**Finding a crystal with a chosen change in volume per atom among bismuth-doped crystals**

We have 10 bismuth-doped crystals and want the one whose change in volume per atom is 2.341 %, give or take 0.200 %. Each candidate is calculated separately with SCAN in VASP. Earlier calculations give the following distances to the site's neighbours for the candidates:

```
candidate  crystal structure                                                                defect  mean distance to neighbours (Å)
Ge3N4                  I-43d                                            Bi-doped, cell of 28 atoms                             2.19
PbSnS2                P4/mmm                                            Bi-doped, cell of 32 atoms                             2.88
MgTe                    Imm2   Bi-doped, +0.5% biaxial strain in the (110) plane, cell of 32 atoms                             2.86
Pb2SeS                  R-3m  Bi-doped, +1.5% biaxial strain in the (0001) plane, cell of 28 atoms                             2.93
Mg2Sn           antifluorite                                            Bi-doped, cell of 24 atoms                             3.03
ZnTe                  P6_422                                            Bi-doped, cell of 24 atoms                             2.66
SiGe                     R3m                                            Bi-doped, cell of 42 atoms                             2.68
Si3Ge5Sn2                R3m                                            Bi-doped, cell of 30 atoms                             2.76
OsO2                P4_2/mnm                                            Bi-doped, cell of 24 atoms                             2.22
Ir3RuO8                 Cmmm                                            Bi-doped, cell of 24 atoms                             2.15
```

A rule of thumb from earlier work on bismuth-doped crystals: where the distance to the site's neighbours is larger, the change in volume per atom is mostly smaller. This guides the choice here.

1. The first candidate is Bi-doped Si3Ge5Sn2, and its change in volume per atom comes out at 3.274 %.
2. That is too high, so the next candidate should have a larger distance to the site's neighbours: Bi-doped PbSnS2, with 2.88 Å. It gives -0.296 %.
3. A straight line through the last two results puts the target at a distance to the site's neighbours of about 2.79 Å. Of the remaining candidates, Bi-doped MgTe comes nearest (2.86 Å), and it gives 0.268 %.

Here is where things stand after three runs: no match. The rule we searched by, together with what the runs gave, puts the distance to the site's neighbours of the wanted crystal somewhere from 2.76 Å to 2.86 Å. None of the remaining untried candidates sits in that range. Of everything computed, Bi-doped Si3Ge5Sn2 came nearest, with 3.274 %.